For TeO2 (P4_12_12), the band gap depends on the biaxial strain in the (001) plane. The search seeks a band gap of 3.37 eV, within 0.01 eV. The calculations use VASP with r2SCAN. The possible settings are 0, +1, +2 and +3 %. Values between them were not calculated.

The search starts at 0 %. This gives 3.41 eV.

A result that is too high at an extreme setting leaves settings on one side only. The search therefore continued with +1 %. This run gave 3.37 eV.

This is within the tolerance, and the search ended.